I look among 8 films with (100) faces for one with a work function of 5.27 eV, within 0.05 eV. Each candidate is calculated separately with r2SCAN in GPAW 26.7.0.

From earlier calculations I already know the mean nearest-neighbour distance of every candidate:

```
candidate,crystal structure,film,mean nearest-neighbour distance (Å)
Pt2SiGe(100),Pmn2_1,7.3 Å,2.405
LaRhGe3(100),I4mm,8.8 Å,2.582
TaAs(100),I4_1md,5.2 Å,2.567
ZrTiSi2Ge2(100),C2,8.7 Å,2.570
Cu2Pt(100),I4/mmm,5.5 Å,2.514
CoP(100),Pnma,5.0 Å,2.169
TiNiSiGe(100),Pmn2_1,3.8 Å,2.401
HfVSi(100),P4/nmm,3.6 Å,2.528
```

I choose the candidates using a trend from earlier results: among films with (100) faces, the work function is mostly smaller where the mean nearest-neighbour distance is larger. My first calculation is for TiNiSiGe(100), which gives 4.60 eV. This is too low, so I take a crystal with a smaller mean nearest-neighbour distance next: CoP(100), whose mean nearest-neighbour distance is 2.169 Å. It gives 5.26 eV. So this crystal is the one I wanted, and I stop here.